The density of TiWSi2 (Pmc2_1) depends on the biaxial strain in the (001) plane. We look for the biaxial strain in the (001) plane at which it equals 7.99 g/cm³, within 0.01 g/cm³. All runs use PET-OMat-S in UPET 0.3.1. The calculations are limited to the settings 0, +1, +2 and +3 %.

A first calculation at 0 % yields 8.25 g/cm³. We have a value that is too high. It is known that stretching a crystal usually lowers its density. That points the search toward +2 %. With +2 % we obtain 8.09 g/cm³.

From the last two points, a straight line predicts the target at roughly +3.2 %. We choose +3 %, which is closest. The result is 7.99 g/cm³. This lies within the tolerance, so we are done.

The table below lists all runs described above. They appear in the order in which they were made.

| strain (%) | density (g/cm³) |
|---|---|
| 0 | 8.25 |
| 2 | 8.09 |
| 3 | 7.99 |